Which of 9 crystals of two elements has a Drude plasma energy of 4.7 eV, within 0.2 eV? The Drude plasma energy is calculated for one candidate at a time with PBE in FLEUR. The crystal structures were relaxed beforehand with a different method, PBEsol.

From earlier calculations, the Fermi velocity of every candidate is already known:

```json
[
  {"candidate": "MoP (WC type)", "mean Fermi velocity (×10⁵ m/s)": 6.29},
  {"candidate": "AuIr (CsCl type)", "mean Fermi velocity (×10⁵ m/s)": 3.66},
  {"candidate": "WSi (CsCl type)", "mean Fermi velocity (×10⁵ m/s)": 4.74},
  {"candidate": "CaTl (CsCl type)", "mean Fermi velocity (×10⁵ m/s)": 9.06},
  {"candidate": "TiAl (WC type)", "mean Fermi velocity (×10⁵ m/s)": 2.95},
  {"candidate": "HfN (rock salt)", "mean Fermi velocity (×10⁵ m/s)": 11.05},
  {"candidate": "ZrB (rock salt)", "mean Fermi velocity (×10⁵ m/s)": 6.47},
  {"candidate": "ZnAu (CsCl type)", "mean Fermi velocity (×10⁵ m/s)": 14.58},
  {"candidate": "GaAg (WC type)", "mean Fermi velocity (×10⁵ m/s)": 11.74}
]
```

Among crystals of two elements, a higher Fermi velocity mostly goes with a higher Drude plasma energy, as earlier results show. We use this to choose among the candidates.

1. Candidate 1 is GaAg, with a calculated Drude plasma energy of 7.7 eV.
2. Too high. Following the rule of thumb, we pick AuIr, with a lower Fermi velocity of 3.66 ×10⁵ m/s. The result is 7.4 eV.
3. This is too high, so the next candidate should have a lower Fermi velocity. We take TiAl, whose Fermi velocity is 2.95 ×10⁵ m/s. It gives 4.7 eV.

This result is within the tolerance, so this is the crystal being sought.